The aim here is to find the pressure that gives Te (Pm-3m) a lattice parameter a of 3.101 Å, within 0.003 Å. All runs use LDA, in Quantum ESPRESSO. The calculations cover only the settings 0, 1, 2 and 4 GPa.

The first setting is 0 GPa. It gives 3.132 Å.

The next run uses 1 GPa and gives 3.116 Å. This choice follows from the last result, which was too high, and from the fact that pressure usually shortens the lattice parameters.

A straight line through the last two runs reaches the target at about 1.9 GPa. The nearest setting available is 2 GPa. It gives 3.101 Å.

This meets the target of 3.101 Å within the tolerance. The search is complete.